Which of 9 crystals of four elements has a shear modulus of 60.39 GPa, to within 2.00 GPa? We calculate the shear modulus one candidate at a time with SevenNet-l3i5 in SevenNet 0.13.0.

For each candidate the volume per atom is already known from earlier calculations:

```
candidate           volume per atom (Å³)
LaTaSe2O2 (R-3m)                  18.964
NbIr2RuO8 (Cmm2)                  11.248
SrFeCO2 (P4/mmm)                  12.115
Sc2GeTe2Se2 (R-3m)                29.786
TiVSi3Ge (C2)                     13.802
VFeNi3Pd3 (P-4m2)                 12.873
Zn2GePbO6 (R3)                    11.470
La2TiPbO6 (R-3)                   15.456
Sc2ZnPbO6 (P-6m2)                 13.001
```

Earlier work on crystals of four elements shows that their shear moduli mostly fall as their volumes per atom grow, so the volume per atom of a candidate is a fair guide to its shear modulus.

1. First we calculate Sc2GeTe2Se2 and obtain 6.96 GPa.
2. Since the value is too low, we move to La2TiPbO6, which has a smaller volume per atom (15.456 Å³). The result is 36.30 GPa.
3. We need a higher value, so we choose NbIr2RuO8 with its smaller volume per atom of 11.248 Å³. It gives 70.64 GPa.
4. A straight line through the last two points reaches the target at a volume per atom near 12.504 Å³. The best match left is VFeNi3Pd3, with a volume per atom of 12.873 Å³, which gives 61.23 GPa.

This is the crystal we were after, which ends the search after four runs.